Screening crystals of space group P-6m2 for a given effective hole mass

Among 16 crystals of space group P-6m2, I looked for one with an effective hole mass of 0.156 mₑ (within 0.030 mₑ), calculating candidates one by one with PBE+D3(BJ) in GPAW.

Listed here is the minimum direct gap of each candidate, as obtained in earlier calculations.

```
candidate,minimum direct gap (eV)
B2PN,0.441
GaS,1.545
Ga4Se3S,0.758
Al2TeSe,1.226
W3MoSe8,1.275
WMo3S8,1.562
AlBAsN,0.595
Ga2TeSe,0.183
GaSe,0.787
WMoO4,1.271
Al4Se3S,2.078
W3MoS8,1.482
MgPbSeS,1.636
YPbPI2,0.943
Al2SeS,2.335
B4PN3,0.300
```

As a guide, earlier results for crystals of space group P-6m2 suggest that a larger minimum direct gap usually goes with a larger effective hole mass, and candidates are chosen on that basis.

1. For the first candidate, MgPbSeS, the effective hole mass comes out as 0.559 mₑ.
2. The value is too high. Moving to a smaller minimum direct gap, the next candidate was Ga4Se3S, with 0.758 eV, and it gave 0.255 mₑ.
3. A linear estimate from the last two results points to a minimum direct gap near 0.472 eV. The closest remaining candidate is B2PN, at 0.441 eV, which gives 0.104 mₑ.
4. Draw a straight line through the last two points. It reaches the target at a minimum direct gap of roughly 0.550 eV. AlBAsN, at 0.595 eV, is the closest match left. It gives 0.157 mₑ.

This crystal is accordingly the one that was being looked for, and no further candidates need to be examined.